## Search over biaxial strain in its plane for a target work function in WMoTe4 (single layer)

For WMoTe4 (single layer), the biaxial strain in its plane was sought at which the work function equals 4.71 eV to within 0.01 eV, using GPAW 26.7.0 with PBEsol. No settings other than 0, +1, +2 and +4 % are accessible in the calculations.

An initial calculation at 0 % resulted in 4.45 eV. The first run was made at the extreme end of the available settings, and its result was too low. Only settings on one side therefore remain, and +1 % was taken next. It gave 4.53 eV. Joining the last two results by a straight line puts the target at roughly +3.2 %. At +4 %, the nearest available setting, the result was 4.71 eV. With this result inside the tolerance, the search was concluded after three runs.